## The biaxial strain in the (001) plane at which Cd3Hg2Te3Se2 (R3m) attains a specified density

This brief records a search for the biaxial strain in the (001) plane that brings the density of Cd3Hg2Te3Se2 (R3m) to 6.41 g/cm³, to within 0.01 g/cm³, using r2SCAN as implemented in VASP. The admissible settings are limited to -0.8, 0, +0.8 and +1.6 %.

At 0 %, the initial calculation yields 6.47 g/cm³. At this stage the result is too high. It is known that stretching a crystal usually lowers its density. The search therefore moves to +1.6 %, where the value is 6.35 g/cm³. The straight line through the previous two results meets the target at about +0.80 %. Taking the nearest available setting, +0.8 %, the value obtained is 6.41 g/cm³. With this result inside the tolerance, the search stops.